The question is at which biaxial strain in its plane the minimum optical phonon frequency of Sb2Te2S (single layer) reaches 21.04 cm⁻¹, within 1.00 cm⁻¹. Calculations with PBE+D3 in CP2K provide the answer. Only the settings 0, +0.75, +1.5 and +2.25 % can be examined, as the runs are restricted to these values.

At 0 %, the initial run yields 43.54 cm⁻¹. With the first run placed at one end of the range of settings and its result too high, the remaining candidates all lay on one side, and the following run, at +0.75 %, gave 38.84 cm⁻¹. The last step went in the right direction but not far enough, so the next calculation is made further on, at +1.5 %. It gives 32.03 cm⁻¹. The straight line connecting the two latest results crosses the target at about +2.71 %, and the nearest available choice, +2.25 %, gives 21.62 cm⁻¹. At +2.25 %, with 21.62 cm⁻¹, the target of 21.04 cm⁻¹ is met after four runs in total.

A summary of every run described above, listed in chronological order, is provided in the table below.

| strain (%) | min. optical phonon at Γ (cm⁻¹) |
|---|---|
| 0 | 43.54 |
| 0.75 | 38.84 |
| 1.5 | 32.03 |
| 2.25 | 21.62 |